The goal is to find, among 14 crystals with the antifluorite structure, a crystal whose density is 3.004 g/cm³ to within 0.300 g/cm³. The density was computed with vdW-DF-cx in SIESTA, candidate by candidate.

These are the candidates, along with their mean atomic mass, which is already known:

```
candidate  mean atomic mass (u)
In2Pb                    145.61
Cd2Pb                    144.01
Mg2Si                     25.56
Mg2Ge                     40.41
In2Sn                    116.12
Ga2Pt                    111.51
Li2O                       9.96
In2Ge                    100.76
In2Bi                    146.21
In2Si                     85.91
Rh2Sb                    109.19
Rh2Bi                    138.27
Mg2Pb                     85.27
K2S                       36.75
```

For crystals with the antifluorite structure, earlier results suggest that those with a higher mean atomic mass mostly have a higher density too. That helps narrow down which candidate to try. I started with In2Bi, which gives 7.016 g/cm³. That's too high, so next is a crystal with a lower mean atomic mass: In2Si, at 85.91 u. It gives 5.615 g/cm³. Too high. Moving to a lower mean atomic mass, the next candidate is Mg2Ge (40.41 u), which gives 3.028 g/cm³. This crystal fits 3.004 g/cm³, which means the search is over after three runs.